Target: an ionisation energy of 5.90 eV, within 0.04 eV. Candidates: 16 films that contain arsenic. Method: HSE06@PBE in GPAW 26.7.0, one crystal per run. Keep in mind that the geometries come from an earlier relaxation with r2SCAN.

From earlier calculations, the band gap of each candidate is already known:

```
candidate         crystal structure    film  band gap (eV)
Ga5As2P3(100)                    C2   8.7 Å            1.5
Al6SbAs3P2(010)                  Cm  12.1 Å            2.1
Ga3InAs2P2(010)                  Cm   8.0 Å            1.8
Ga6As5P(010)                     Cm   6.0 Å            0.9
AlGaAsP(11-20)                 P3m1   5.9 Å            1.7
BAs(110)                zinc blende   6.8 Å            1.3
Cs4CdAsP(11-20)                 R3m  12.4 Å            1.0
AlAs(001)                      Pa-3   3.5 Å            2.6
Al4SbAs3(010)                    Cm   4.1 Å            2.5
AlGa4As5(010)                    Cm   4.0 Å            2.3
Al2GaAsP2(010)                 Imm2   9.8 Å            1.6
In4AsP3(010)                     Cm   6.3 Å            1.8
Al2GaAs3(010)                  Imm2  18.3 Å            1.6
AlGa2AsP2(11-20)               P3m1   3.9 Å            2.7
AlGa2As2P(010)                 Imm2   5.9 Å            0.9
ZnSnAsP(010)                     Cc  12.2 Å            1.1
```

For films that contain arsenic, previous results indicate that the ionisation energy mostly rises with the band gap: a larger band gap tends to mean a higher ionisation energy. The choice of candidate follows this trend. First up is Al2GaAsP2(010), with a calculated ionisation energy of 5.84 eV. To bring the value up toward the target, we try a larger band gap. AlGaAsP(11-20), at 1.7 eV, gives 5.91 eV. This crystal meets the target of 5.90 eV within the tolerance, so it is the one we were looking for, found after two runs.